Using PBE+D3(BJ) in VASP 6.6.1, we look for the biaxial strain in the (0001) plane at which TiSn2S6 (P-3m1) has a volume per atom of 20.662 Å³, give or take 0.070 Å³. The settings we can compute are limited to -2.4, -1.2, 0, +1.2 and +2.4 %.

To begin with, we calculate at +2.4 % and get 21.770 Å³. So far the result is too high. We know that stretching a crystal usually gives it more volume, and that points the search toward 0 %. The run with 0 % gave 21.151 Å³. The linear estimate from the last two runs is about −1.9 %. The nearest setting we can use is −2.4 %, and it gives 20.462 Å³. From a straight line through the two latest points, the target should lie near −1.7 %. At −1.2 %, the nearest available setting, we get 20.812 Å³. Neither −2.4 % nor −1.2 % gets within the tolerance of the target, although 20.662 Å³ sits between their results and the two settings are neighbours. The closer result belongs to −1.2 %, at 20.812 Å³. Drawing a straight line between the two results, the target would be reached at about −1.7 %.

The table below lists every run from this section in the order it was carried out.

| strain (%) | volume per atom (Å³) |
|---|---|
| 2.4 | 21.770 |
| 0 | 21.151 |
| −2.4 | 20.462 |
| −1.2 | 20.812 |